Which of 13 crystals that contain oxygen has a band gap of 1.1 eV, within 0.2 eV? The band gap is calculated with LDA in VASP, one candidate at a time. Each candidate is listed below with its known mean atomic mass.

```
candidate  structure  mean atomic mass (u)
SnO           P4/nmm                    67
Ag3O           P-31m                    85
SrTeO           I4mm                    77
TiO2          rutile                    27
SiO2           Im-3m                    20
H6CSO             P1                     7
MnO2        P6_3/mmc                    29
LiH21O11          P1                     6
ZrO2        fluorite                    41
SiO2             P-1                    20
BiBrO         P4/nmm                   102
In2O           P-3m1                    82
SnO2            Pnnm                    50
```

Earlier work on crystals that contain oxygen shows a trend. A higher mean atomic mass mostly comes with a smaller band gap. The next candidate is chosen with this in mind. We start with SnO. The calculated band gap is 0.0 eV. This is too low. So a crystal with a lower mean atomic mass is next: SnO2, with a mean atomic mass of 50 u. It gives 1.1 eV. This meets the target of 1.1 eV, so the search ends here.